This workflow searches 15 films that contain platinum for one whose density of states near the Fermi level equals 0.282 states/eV per atom to within 0.020 states/eV per atom, calculating candidates one after another with r2SCAN in the unnamed code. As a starting point, the workflow draws on earlier calculations of the mean nearest-neighbour distance, listed here for every candidate.

```
candidate      crystal structure                     film  mean nearest-neighbour distance (Å)
NiPtGe2(010)              Pmn2_1                   11.2 Å                                 2.42
Pt2Si(10-10)               P-62m                   11.2 Å                                 2.40
LaGdPt6(111)                   –   9 Å, La at the surface                                 2.85
PtSn4(001)                  Ccce                    9.6 Å                                 2.69
BaPt4Si4(100)               I4/m                   12.7 Å                                 2.47
AuPtSn8(010)                C222                   11.8 Å                                 2.78
Hf2CuPt(110)                   –   9 Å, Cu at the surface                                 2.70
GdScPt6(111)                   –   9 Å, Sc at the surface                                 2.81
Al3NiPt2(311)                  –   7 Å, Ni at the surface                                 2.46
Al2Ni3Pt(110)                  –  12 Å, Pt at the surface                                 2.43
AgAu2Pt3(100)                 C2                    7.0 Å                                 2.76
CoPtSi2(010)              Pmc2_1                   11.8 Å                                 2.27
ZnCuAgPt(110)               Pmm2                    6.7 Å                                 2.61
Co3Ni2Pt(001)           I4_1/amd                   10.5 Å                                 2.49
PaPt3(0001)             P6_3/mmc                    7.5 Å                                 2.84
```

Since, among films that contain platinum, the density of states near the Fermi level has mostly been higher where the mean nearest-neighbour distance is larger, the workflow takes this into account when choosing the next candidate. Starting the search, AuPtSn8(010) is calculated first and gives 0.436 states/eV per atom. With the last result too high, PtSn4(001) is chosen next for its smaller mean nearest-neighbour distance of 2.69 Å. Its calculation gives 0.446 states/eV per atom. Here the rule of thumb fails: PtSn4(001) moves the result away from the target, showing that the mean nearest-neighbour distance alone does not determine it. The workflow continues with another candidate. Since the result lies above the target, a crystal with a smaller mean nearest-neighbour distance is taken next: ZnCuAgPt(110), at 2.61 Å, which gives 0.393 states/eV per atom. A linear estimate based on the last two results points to a mean nearest-neighbour distance of about 2.44 Å, so Al2Ni3Pt(110), whose mean nearest-neighbour distance of 2.43 Å is nearest among those left, is calculated next. It gives 0.581 states/eV per atom. For Al2Ni3Pt(110) the value moved away from the target, which the rule of thumb did not predict. The mean nearest-neighbour distance therefore does not decide the outcome alone, and the search continues. With the last result too high, CoPtSi2(010) is chosen next for its smaller mean nearest-neighbour distance of 2.27 Å. Its calculation gives 0.283 states/eV per atom. Since the result lies within the tolerance around the target of 0.282 states/eV per atom, this crystal is the one sought, and the search is complete.